Among 14 indium vacancies, a crystal with a defect formation energy of 1.85 eV is sought, within a tolerance of 0.10 eV. Each candidate is calculated in turn, with PET-OMat-S in UPET. The maximum shift of a host atom of each candidate is known from earlier calculations and is listed below.

```json
[
  {"candidate": "Al3InSb4", "crystal structure": "Amm2", "defect": "In vacancy, cell of 31 atoms", "max. shift of a host atom (Å)": 0.44},
  {"candidate": "InAlN2", "crystal structure": "Pmn2_1", "defect": "In vacancy, cell of 31 atoms", "max. shift of a host atom (Å)": 0.24},
  {"candidate": "Ga2In3As2P3", "crystal structure": "R3m", "defect": "In vacancy (next to 4 P), cell of 29 atoms", "max. shift of a host atom (Å)": 0.22},
  {"candidate": "InP", "crystal structure": "zinc blende", "defect": "In vacancy, cell of 31 atoms", "max. shift of a host atom (Å)": 0.17},
  {"candidate": "In2CuAgS4", "crystal structure": "I-4", "defect": "In vacancy (site 1 of 2), cell of 31 atoms", "max. shift of a host atom (Å)": 0.20},
  {"candidate": "GaInSb2", "crystal structure": "R3m", "defect": "In vacancy, cell of 27 atoms", "max. shift of a host atom (Å)": 0.53},
  {"candidate": "In2Ni6BiSb", "crystal structure": "Pmm2", "defect": "In vacancy (site 1 of 2), cell of 29 atoms", "max. shift of a host atom (Å)": 0.68},
  {"candidate": "AlGa3In2As6", "crystal structure": "C2", "defect": "In vacancy (site 2 of 2), cell of 35 atoms", "max. shift of a host atom (Å)": 0.73},
  {"candidate": "AlGa2In3P6", "crystal structure": "Pm", "defect": "In vacancy (site 3 of 3), cell of 23 atoms", "max. shift of a host atom (Å)": 0.33},
  {"candidate": "GaIn2As2P", "crystal structure": "Cm", "defect": "In vacancy (next to 3 As and 1 P), cell of 35 atoms", "max. shift of a host atom (Å)": 0.38},
  {"candidate": "AlIn2Sb3", "crystal structure": "P3m1", "defect": "In vacancy (site 2 of 2), cell of 23 atoms", "max. shift of a host atom (Å)": 0.37},
  {"candidate": "GaInCu2O4", "crystal structure": "P-3m1", "defect": "In vacancy, cell of 31 atoms", "max. shift of a host atom (Å)": 0.12},
  {"candidate": "In4SbAs3", "crystal structure": "Cm", "defect": "In vacancy (site 5 of 6), cell of 31 atoms", "max. shift of a host atom (Å)": 0.57},
  {"candidate": "Y2ScInN4", "crystal structure": "R3m", "defect": "In vacancy, cell of 31 atoms", "max. shift of a host atom (Å)": 0.12}
]
```

For indium vacancies, previous results indicate that the defect formation energy is mostly lower when the maximum shift of a host atom is larger. This is used to order the candidates.

For the In vacancy in Ga2In3As2P3, the first candidate, the calculation gave 3.74 eV.

As the value is too high, the search moved to a larger maximum shift of a host atom, choosing the In vacancy in GaInSb2 (0.53 Å). The calculation gave 1.83 eV.

This identifies the crystal in question, and no further candidates were examined.